Determination of the strain along [100] under uniaxial stress at which BaSrZr2O6 (Pmm2) attains a prescribed band gap

Calculations with HSE06@PBE, performed in GPAW 26.7.0, are used to find the strain along [100] under uniaxial stress that brings the band gap of BaSrZr2O6 (Pmm2) to 5.144 eV within 0.006 eV. Prior to these calculations, all structures had been relaxed with PBEsol. Runs are possible at -3, -2, -1 and 0 % only, and no other settings were considered.

The initial run is performed at -2 % and gives 5.224 eV. The result exceeds the target. The direction of change cannot be inferred from one run alone, so a second run is made at -1 %. It gives 5.179 eV.

The last two runs define a straight line that meets the target near -0.2 %. The closest setting that can be used is 0 %, which gives 5.143 eV. The target value, 5.144 eV, is thus reached within the tolerance, and the search was stopped.